The question is which of 10 films with (100) faces that contain silicon has a work function of 4.13 eV, within 0.05 eV. The work function is calculated for one candidate at a time with LDA in VASP 6.6.1. Earlier calculations already give the mean nearest-neighbour distance for every candidate. These values are collected in the following table.

```
candidate        crystal structure                    film  mean nearest-neighbour distance (Å)
Co3Ni2Si10(100)               C2/m                  10.8 Å                                2.258
NiSi(100)                     Pnma                   5.0 Å                                2.243
NaAlSi(100)                 P4/nmm                  10.2 Å                                2.674
Ru5Si3(100)                   Pbam                  10.4 Å                                2.377
CoPt2IrSi4(100)                  –  7 Å, Co at the surface                                2.260
PdPtSiGe(100)               Pmn2_1                   7.2 Å                                2.391
PtIrSi2(100)                Pmn2_1                   7.1 Å                                2.339
TiSi2(100)                    Fddd                   4.7 Å                                2.436
NiPtSi2(100)                Pmn2_1                   3.5 Å                                2.339
Hf2Si(100)                  I4/mcm                  12.9 Å                                2.668
```

Earlier results for films with (100) faces that contain silicon show that those with a larger mean nearest-neighbour distance mostly have a smaller work function. This guides the choice of the next candidate.

1. PdPtSiGe(100) is calculated first and gives 4.95 eV.
2. Too high, so I pick Hf2Si(100), whose mean nearest-neighbour distance is larger at 2.668 Å. Its result is 3.24 eV.
3. Below target. The next choice is TiSi2(100), with a smaller mean nearest-neighbour distance of 2.436 Å, giving 4.16 eV.

That matches the target of 4.13 eV, and the search stops after three runs.